This brief looks for the strain along [001] under uniaxial stress at which Si8GeSn6C (Cm) has a volume per atom of 24.467 Å³, to within 0.010 Å³. The calculations use PET-OMat-S and are run with UPET 0.3.1. For reference, the available settings are 0, +0.8, +1.6 and +2.4 %, and no others.

Starting at 0 %, the calculation gives 24.272 Å³. A value that is too low calls for a change of setting, and stretching a crystal usually gives it more volume. The next choice is +1.6 %, with a result of 24.404 Å³.

The last two points define a straight line that meets the target at about +2.36 %. At +2.4 %, the closest available setting, the value is 24.473 Å³. This falls within the tolerance, so the search is complete.

The following table gathers these runs in the sequence in which they were performed.

```
strain (%)  volume per atom (Å³)
0                         24.272
1.6                       24.404
2.4                       24.473
```